## A prescribed volume per atom for Ni3Si (Cu3Au type) and the strain along [111] under uniaxial stress required to reach it

For Ni3Si (Cu3Au type), the strain along [111] under uniaxial stress is sought at which the volume per atom amounts to 10.362 Å³, with a tolerance of 0.009 Å³. Calculations with PET-MAD-S 1.6 in UPET serve to find it. The settings open to calculation are restricted to -1.6, -0.8, 0, +0.8 and +1.6 %.

A value of 10.496 Å³ results from the first run, at +1.6 %. The value obtained so far is too high. Since stretching a crystal usually gives it more volume, the next run is made at +0.8 %, which gives 10.449 Å³.

If the last two runs are joined by a straight line, the target is reached at about −0.68 %. The nearest setting that can be used is −0.8 %, where the value is 10.360 Å³. At −0.8 %, a value of 10.360 Å³ is obtained, which meets the target. In all, three runs were required.